### Volume per atom of Ta5NbN6 (Cm) as a function of biaxial strain in the (010) plane

At what biaxial strain in the (010) plane does the volume per atom of Ta5NbN6 (Cm) equal 11.45 Å³ to within 0.01 Å³? This is determined by PBE calculations in CP2K 2026.2. Runs can be performed at -0.5, 0, +0.5 and +1 %, and at no other setting.

Run 1: at +0.5 %, result 11.54 Å³. It is known that stretching a crystal usually gives it more volume. With the present value too high, the next run uses −0.5 % and gives 11.37 Å³. The linear estimate based on the last two runs is −0.03 %. At 0 %, the nearest setting available, the result is 11.45 Å³. The deviation from 11.45 Å³ is within the tolerance. The search is complete after three runs.